For Ti2Pt2SiGe (R3m), the thickness of a film with (11-20) faces is adjusted until the mean nearest-neighbour distance comes to 2.508 Å, within 0.002 Å. The mean nearest-neighbour distance is calculated with PET-OMat-S in UPET. Runs are available only at 4.2, 6.2, 8.3 and 10.4 Å.

The first run, at 6.2 Å, gives 2.496 Å. This is too low. One run does not show which way to go, so a second run is made at 10.4 Å. It gives 2.508 Å. The search finished after two runs. The last result is within the tolerance.